# Solution sheet: biaxial strain in the (001) plane and the minimum direct gap of ZnGa2S4 (I-4)

We look for the biaxial strain in the (001) plane that brings the minimum direct gap of ZnGa2S4 (I-4) to 2.83 eV. A deviation of 0.02 eV is allowed. The method is r2SCAN, in VASP. The available settings are -2, -1, 0, +1 and +2 %, and no others.

The calculation at 0 % comes first. It gives 2.94 eV. This is above the target. With only one run, the direction is unclear. So we also run at -1 %. The result is 2.96 eV. The last step went the wrong way. The next run is at +1 %, on the other side. It gives 2.86 eV. A linear estimate from the last two runs gives about +1.6 %. The closest setting we can use is +2 %. The result is 2.78 eV. Settings +1 % and +2 % are neighbours. The target 2.83 eV lies between their results. Neither result is close enough. +1 % comes closest, with 2.86 eV. On a straight line between the two, the target is reached at about +1.4 %.

All runs described above are listed here in order.

| strain (%) | minimum direct gap (eV) |
|---|---|
| 0 | 2.94 |
| -1 | 2.96 |
| 1 | 2.86 |
| 2 | 2.78 |